We searched 8 crystals that contain selenium for a band gap of 1.9 eV within 0.1 eV, running vdW-DF-cx in SIESTA on one candidate at a time. The structures had been relaxed beforehand with r2SCAN. The table gives the mean atomic mass of each candidate, known in advance.

```
candidate	structure	mean atomic mass (u)
Ti3Se4	C2/m	65.6
Mg2Cd2HgTe3Se2	C2	101.5
Mg2Cd2HgTeSe4	C2	91.8
Mg2Cd2HgTe2Se3	P1	96.6
Na2SeO4	Fddd	27.0
Zn3Cd2SeS4	I-4m2	62.8
Cd7Te3Se3S	Cm	102.8
Ni4WMo3Se16	C2	82.1
```

We relied on a trend seen earlier for crystals that contain selenium, where those with a higher mean atomic mass mostly had a smaller band gap.

We started with Ti3Se4, which gave 0.0 eV. Too low: the next choice was Na2SeO4, whose mean atomic mass was lower at 27.0 u. The result was 3.6 eV. This was too high, so the next candidate had a higher mean atomic mass: Zn3Cd2SeS4, at 62.8 u. It gave 1.4 eV. The search closed after three runs without a result. Judged by the values obtained and the rule guiding the search, the mean atomic mass sought lay between 27.0 u and 62.8 u. None of the candidates not yet computed fell within those limits. The closest value was 1.4 eV, for Zn3Cd2SeS4.